## NbWSi3Ge (Amm2): the biaxial strain in the (100) plane that gives a chosen volume per atom

The volume per atom of NbWSi3Ge (Amm2) is to be brought to 14.7 Å³, within 0.1 Å³, by choosing the biaxial strain in the (100) plane. The calculations use CP2K 2026.2 with PBE. Calculations can be done at 0, +1.2, +2.4 and +3.6 % and at no other setting.

At +2.4 %, the first run gives 15.3 Å³.

It is known that stretching a crystal usually gives it more volume. With the current value too high, the search continues at 0 %, which yields 14.7 Å³. With this value the target of 14.7 Å³ is met, and no further run is needed.